Sought is a crystal among 12 crystals of space group R32 whose band gap lies within 0.200 eV of 5.894 eV. Calculations use PBEsol in GPAW, one candidate after another. All structures come from an earlier relaxation with PBE, a different method.

Each candidate's mean atomic mass is listed here:

| candidate | mean atomic mass (u) |
|---|---|
| AlGaO3 | 28.94 |
| Fe3Au3O8 | 63.32 |
| RbBe2BO3F2 | 22.26 |
| LaLuSc2O6 | 49.98 |
| LaIn2BO6 | 47.54 |
| LaYAl2O6 | 37.78 |
| LaYGa2O6 | 46.33 |
| KBe2BO3F2 | 17.10 |
| LuInO3 | 67.56 |
| LaSc2BO6 | 33.56 |
| KCuBi2O6 | 61.66 |
| Fe4S3O3 | 36.76 |

Guide for the choice: in earlier results for crystals of space group R32, the band gap is mostly smaller where the mean atomic mass is higher.

The first candidate is LaYGa2O6, with a band gap of 3.428 eV.

Since the value is too low, the search moves to a lower mean atomic mass. The choice is AlGaO3 (28.94 u), which gives 3.687 eV.

That is too low, so a crystal with a lower mean atomic mass comes next: KBe2BO3F2, with a mean atomic mass of 17.10 u. It gives 5.955 eV.

Here the crystal meets the target of 5.894 eV, and no further candidates need checking.